Using MACE-MPA-0 in MACE, we looked for the share of Zn replaced by Cd at which the volume per atom of MgZnO2 (Pm) equals 13.76 Å³ to within 0.10 Å³. Runs are only possible at the following settings: 0, 33.3, 66.7 and 100 %.

At 100 %, the first calculation yields 14.53 Å³. Since the extreme setting we began with gave a value that was too high, the search could only proceed in one direction. Running 66.7 % next gave 13.73 Å³. That is close enough to the target of 13.76 Å³, and no further runs are needed. An interpolation between the runs places the exact value of 13.76 Å³ at about 67.9 %.